**Searching among crystals that contain molybdenum for a chosen formation energy**

The task is to find which of 11 crystals that contain molybdenum has a formation energy of -0.56 eV/atom, give or take 0.04 eV/atom. Each candidate is calculated in turn with LDA, using GPAW 26.7.0. Previous calculations have established the mean nearest-neighbour distance of every candidate. These values are collected in the following table.

```
candidate  structure  mean nearest-neighbour distance (Å)
NbWMo2          Cmmm                               2.6933
W2MoSi6         C222                               2.5418
Ti2VMoSi8     P4/mmm                               2.5637
MoTeS          P-3m1                               2.4897
WMoSe4        Pmn2_1                               2.5138
WMo2          P4/mmm                               2.6969
TiMoSe2S2       P3m1                               2.4268
BaMo2PbO8        I-4                               1.8940
W3Mo           Fm-3m                               2.7068
MoTeSe         P-6m2                               2.5957
Ta2ZnMo      Heusler                               2.7315
```

In earlier results for crystals that contain molybdenum, the mean nearest-neighbour distance and the formation energy have mostly risen together, so that a larger mean nearest-neighbour distance meant a higher formation energy. The search follows this trend.

For TiMoSe2S2, tried first, the formation energy is -1.04 eV/atom. To bring the value up toward the target, we take Ti2VMoSi8, with a larger mean nearest-neighbour distance of 2.5637 Å. Its result is -0.51 eV/atom. A linear estimate from the two latest results suggests a mean nearest-neighbour distance of roughly 2.5508 Å. Among those not yet tried, W2MoSi6 is nearest, with 2.5418 Å. Its result is -0.43 eV/atom. The result for W2MoSi6 moved away from the target, against the rule of thumb, so the mean nearest-neighbour distance is not all that counts. The search goes on. To bring the value down toward the target, we take MoTeS, with a smaller mean nearest-neighbour distance of 2.4897 Å. Its result is -0.65 eV/atom. A straight line through the last two results puts the target at a mean nearest-neighbour distance of about 2.5110 Å. Of the candidates left, WMoSe4 comes nearest (2.5138 Å), and it gives -0.56 eV/atom. That result lies within the tolerance, which makes this crystal the one being sought. The search ends after five runs.